## Finding a chosen density of states near the Fermi level in one of the crystals of space group P-6 that contain phosphorus

Goal: find among 10 crystals of space group P-6 that contain phosphorus one with a density of states near the Fermi level of 0.422 states/eV per atom within 0.010 states/eV per atom. Candidates are calculated one after another using PBEsol in VASP 6.6.1.

Earlier calculations give the volume per atom for every candidate. These values are listed here.

\begin{tabular}{lr}
\hline
candidate & volume per atom (Å³) \\
\hline
Ta2VP3 & 16.57 \\
Zn3Ag3AsP2 & 16.72 \\
Hf3Ru3BiAsP & 16.66 \\
Ni6As2P & 11.71 \\
Mn3Pd3AsP2 & 13.94 \\
Mn3Ni3AsP2 & 11.40 \\
Mn3Ru3AsP2 & 13.27 \\
Mn3Co3AsP2 & 11.31 \\
TaWMoP3 & 14.63 \\
TaVMoP3 & 14.19 \\
\hline
\end{tabular}

Among crystals of space group P-6 that contain phosphorus, a larger volume per atom mostly goes with a lower density of states near the Fermi level. This is known from earlier results. The search uses it to pick candidates.

The search starts with Mn3Pd3AsP2, which gives 0.740 states/eV per atom. That is too high. Next comes a crystal with a larger volume per atom: Zn3Ag3AsP2, at 16.72 Å³. It gives 0.291 states/eV per atom. Too low. So the next pick has a smaller volume per atom. TaWMoP3, with 14.63 Å³, gives 0.322 states/eV per atom. The result is below the target. TaVMoP3 has a smaller volume per atom (14.19 Å³) and is tried next. It gives 0.474 states/eV per atom. Search closed with no hit. Lower bound on volume per atom: 14.19 Å³. Upper bound: 14.63 Å³. Both come from the results so far and the rule behind the search. The untried candidates all lie outside these bounds. Nearest result: TaVMoP3, 0.474 states/eV per atom.